Target: an elastic constant C13 of 30.88 GPa, within 4.00 GPa, among 15 crystals that contain indium. Method: PBEsol in the unnamed code, one candidate per run.

The formation energy of each candidate is known from earlier calculations and is listed in the table below.

| candidate | formation energy (eV/atom) |
|---|---|
| ScIn3O6 (R3) | -2.11 |
| La4InTe3 (I4/mmm) | -1.32 |
| Al2In4PN5 (P3m1) | -0.25 |
| Y2InN3 (P-3m1) | -1.18 |
| YScInN3 (I4mm) | -1.19 |
| Hf2InN (P6_3/mmc) | -1.13 |
| AlInAu2O4 (R-3m) | -1.38 |
| InTlS2 (P6_3/mmc) | -0.56 |
| In2S3 (R-3c) | -0.59 |
| CsInS2 (I4/mcm) | -0.95 |
| In2Cu2Au (P3m1) | -0.09 |
| YSc2InN4 (I-4m2) | -1.39 |
| In3Cu2 (P-3m1) | 0.04 |
| Al2InSbAs2 (P3m1) | -0.21 |
| GaIn2As3 (P3m1) | -0.21 |

Among crystals that contain indium, a higher formation energy has mostly gone together with a lower elastic constant C13 in earlier results. The search uses this as a guide. Starting with Y2InN3, the calculated elastic constant C13 is 92.54 GPa. Because the last result exceeds the target, Al2InSbAs2 is taken next for its higher formation energy of -0.21 eV/atom. Its result is 33.37 GPa. This value satisfies the tolerance, and the search among the crystals stops with this one.